This brief records a search for the pressure that brings the band gap of Cs2Pb2I3Cl3 (P-4m2) to 1.635 eV, to within 0.020 eV, using PBE as implemented in VASP. Calculations are available only at the following settings: 0, 1.5, 3 and 6 GPa.

A first calculation is made at 0 GPa, with the result 1.887 eV. An extreme setting was used for the first run, and the resulting value exceeded the target. The remaining settings all lie on one side of it. Of these, 1.5 GPa came next and gave 1.756 eV. From the last two runs, a linear estimate puts the target at approximately 2.9 GPa. The nearest setting that can be used is 3 GPa, which gives 1.628 eV. The target is thereby reached within the tolerance, which ends the search after a total of three runs.

All runs are summarised in the following table in chronological order.

```
pressure (GPa)  band gap (eV)
0                       1.887
1.5                     1.756
3                       1.628
```